Candidates come from a set of 14 crystals of space group R-3m that contain antimony, and PET-OMAD-S calculations in UPET give the maximum zone-centre phonon frequency without LO shift of each in turn until one reaches 313.25 cm⁻¹, within 7.00 cm⁻¹. For all candidates, the mean atomic mass is available beforehand, as listed below.

| candidate | mean atomic mass (u) |
|---|---|
| AlIn4Sb4As | 105 |
| AgSbTe2 | 121 |
| GaAlSb2 | 85 |
| NaSbTe2 | 100 |
| Sb | 122 |
| YSc3Sb4 | 89 |
| NaSbN2 | 43 |
| Mg4AlSb | 41 |
| NaPt4Sb2 | 150 |
| Mg4GaSb | 48 |
| CuSbS2 | 62 |
| InSbS2 | 75 |
| Bi3Sb2Te5 | 151 |
| Al2SbP | 52 |

For crystals of space group R-3m that contain antimony, earlier results indicate that the mean atomic mass and the maximum zone-centre phonon frequency without LO shift mostly move in opposite directions. The search therefore picks candidates by their mean atomic mass. First, we calculate AlIn4Sb4As and obtain 178.38 cm⁻¹. Since the value is too low, the next choice is CuSbS2, with a lower mean atomic mass of 62 u. The calculation returns 266.80 cm⁻¹. To bring the result up toward the target, we choose a lower mean atomic mass: Mg4GaSb with 48 u, giving 258.07 cm⁻¹. The result for Mg4GaSb increases the distance to the target, against expectation from its mean atomic mass. The search proceeds with other candidates. To bring the result up toward the target, we choose a lower mean atomic mass: Mg4AlSb with 41 u, giving 312.58 cm⁻¹. With this result, the crystal matches the target, and the search finishes.